## Matching a set elastic constant C11 within crystals of space group R3m that contain arsenic

Question: which of 11 crystals of space group R3m that contain arsenic has an elastic constant C11 of 109.38 GPa, within 3.00 GPa? We calculate the elastic constant C11 with SevenNet-l3i5 in SevenNet 0.13.0, one candidate at a time.

From earlier calculations, the mean nearest-neighbour distance of each candidate is already known:

| candidate | mean nearest-neighbour distance (Å) |
|---|---|
| GaBSbAs | 2.24 |
| Ga5As2P3 | 2.40 |
| In5As2P3 | 2.60 |
| Al3BSb3As | 2.49 |
| CdGeAsP | 2.44 |
| MgSnAs2 | 2.61 |
| BeGeAs2 | 2.32 |
| B5SbAs4 | 2.09 |
| In4BiAsP2 | 2.65 |
| Ga2In3Sb3As2 | 2.70 |
| Al5As2P3 | 2.40 |

In earlier results for crystals of space group R3m that contain arsenic, mean nearest-neighbour distance and elastic constant C11 mostly move in opposite directions: a larger mean nearest-neighbour distance, a lower elastic constant C11. That tells us where to look.

1. Starting with CdGeAsP, we get an elastic constant C11 of 69.70 GPa.
2. Too low. So next a crystal with a smaller mean nearest-neighbour distance: GaBSbAs, whose mean nearest-neighbour distance is 2.24 Å. It gives 107.08 GPa.

This crystal meets the condition, and the search ends here.